Which of 13 crystals that contain gallium has a bulk modulus of 129.43 GPa, within 4.00 GPa? The bulk modulus is calculated for one candidate at a time with PET-OMat-S in UPET 0.3.1. Candidates and their mean nearest-neighbour distance, from prior calculations:

| candidate | structure | mean nearest-neighbour distance (Å) |
|---|---|---|
| Ga2FeNi5N2 | I4/mmm | 2.0446 |
| Al2Ga2SbAs3 | Cmm2 | 2.5231 |
| Al4GaBAs6 | Cm | 2.3502 |
| GaInSb2 | R3m | 2.7414 |
| AlGa2In3N6 | P3m1 | 2.0124 |
| ScNbGa2 | P4/mmm | 2.8951 |
| Al3GaInP5 | R3m | 2.3955 |
| Ga2In4SbAs5 | C2 | 2.6149 |
| Al2GaIn2N5 | C2 | 1.9664 |
| Mn6GaInC2 | Fm-3m | 2.0926 |
| GaInSbN | P4/mmm | 2.5813 |
| Ga6PN5 | P31m | 2.0065 |
| AlGa2P2N | Imm2 | 2.1831 |

The choice follows a trend seen in earlier results for crystals that contain gallium: where the mean nearest-neighbour distance is larger, the bulk modulus is mostly lower.

For Al4GaBAs6, the first candidate, the bulk modulus comes out as 72.14 GPa.

This is too low, so the next candidate has a smaller mean nearest-neighbour distance: Al2GaIn2N5, with 1.9664 Å. It gives 153.75 GPa.

A straight line through the last two results puts the target at a mean nearest-neighbour distance of about 2.0808 Å. Of the remaining candidates, Mn6GaInC2 comes nearest, with 2.0926 Å. It gives 128.84 GPa.

It matches the target of 129.43 GPa. Search complete after three runs.